The task is to find the biaxial strain in the (0001) plane at which the strain normal to the plane of LiBiO3 (R-3c) reaches -1.7 %, within 0.2 %. We answer this with MACE-MPA-0 calculations in MACE. The settings we are able to run are -2, -1, +1 and +2 %, and no others.

At -1 %, our first calculation gives 0.9 %. A value that is too high has to be corrected, and because a crystal that is stretched in a plane usually gets thinner across it, the correction means going to +1 %. That run gives -0.9 %. Fitting a straight line to the last two points gives about +1.9 %. The closest setting we can use is +2 %, with a result of -1.8 %. This value is close enough to the target, and we stop after three runs.